Our goal is a crystal with a band gap of 3.72 eV, within 0.30 eV, among 10 crystals of two elements. With G0W0@r2SCAN in VASP, we calculate one candidate at a time until we find one. The crystal structures used here had been relaxed beforehand with HSE06+D3. The mean atomic mass of every candidate is known in advance and is given in the following table.

```
candidate  structure  mean atomic mass (u)
InSe            R-3m                  96.9
SO2             Aea2                  21.4
HgS           P3_221                 116.3
CF4             C2/c                  17.6
HgF           I4/mmm                 109.8
GeI3             R-3                 113.3
Se2C          rutile                  56.7
HgCl2           Pnma                  90.5
Se2C            Pa-3                  56.7
CO2           rutile                  14.7
```

Earlier results for crystals of two elements show that those with a higher mean atomic mass mostly have a smaller band gap, and we use this to guide the choice of candidates.

The calculation for CF4, our first candidate, yields 14.62 eV.

Since we are above the target, the next candidate should have a higher mean atomic mass. We choose HgS, whose mean atomic mass is 116.3 u, and get 2.78 eV.

From the last two results, a linear estimate gives a mean atomic mass of roughly 108.5 u. Among the candidates left, HgF is nearest with 109.8 u. The result is 3.60 eV.

With this result the search is over, because this crystal is the one being sought.